For Cd3Te2Se (P-3m1), the mean nearest-neighbour distance is to be brought to 2.89 Å, within 0.01 Å, by choice of pressure. Each run is a calculation with PBEsol in Quantum ESPRESSO 7.5. Admissible settings: 0, 1.5, 3 and 4.5 GPa. No intermediate values can be computed.

At 0 GPa, the first run yields 2.92 Å.

The last result is too high, and pressure usually brings the atoms closer together. Accordingly, 1.5 GPa is tried next. It yields 2.89 Å.

The deviation from the target 2.89 Å is within the tolerance. The search ends here.